Ta3VSe10 (Amm2): finding the pressure that gives a chosen band gap

This section determines the pressure at which Ta3VSe10 (Amm2) attains a band gap of 0.417 eV, with a tolerance of 0.005 eV. All runs use SCAN in VASP 6.6.1. The calculations start from structures relaxed with another method, r2SCAN. The settings open to calculation are 0, 0.5, 1 and 1.5 GPa.

Starting at 1 GPa, we obtain 0.342 eV. The result lies below the target. A single run cannot reveal the trend, so the next run is at 0 GPa. The value there is 0.418 eV. With this result the target is met within the tolerance. In total the search took two runs.